# A crystal with the target formation energy among crystals that contain strontium

Which of these 11 crystals that contain strontium has a formation energy of -3.061 eV/atom, within 0.090 eV/atom? I answered this with PBE calculations in GPAW, one candidate after another. From earlier calculations I already have the mean nearest-neighbour distance for every candidate, listed below.

| candidate | structure | mean nearest-neighbour distance (Å) |
|---|---|---|
| SrLi4 | P6_3/mmc | 3.0517 |
| Ba2SrSn3O9 | P-3m1 | 2.2420 |
| SrSnO2 | R3m | 2.2270 |
| CsSrI3 | P1 | 3.4103 |
| SrInP | P-6m2 | 2.9601 |
| CsSr2AsCl2 | P-6m2 | 3.2353 |
| Sr3Ca | Cu3Au type | 4.1799 |
| Sr2TiTaO6 | P4/mmm | 2.1488 |
| SrCa2MgSi2 | Pmc2_1 | 2.9536 |
| Sr2LaIn | Heusler | 3.6753 |
| SrZn2Si2 | P-3m1 | 2.6303 |

I rely on a trend seen in earlier results for crystals that contain strontium: those with a larger mean nearest-neighbour distance mostly have a higher formation energy. Starting with CsSr2AsCl2, I obtain a formation energy of -1.698 eV/atom. Too high, so I move to a smaller mean nearest-neighbour distance and pick Ba2SrSn3O9 (2.2420 Å). The result is -2.166 eV/atom. That is too high, so I take a crystal with a smaller mean nearest-neighbour distance: Sr2TiTaO6, with 2.1488 Å. It gives -3.022 eV/atom. This is the crystal I was looking for.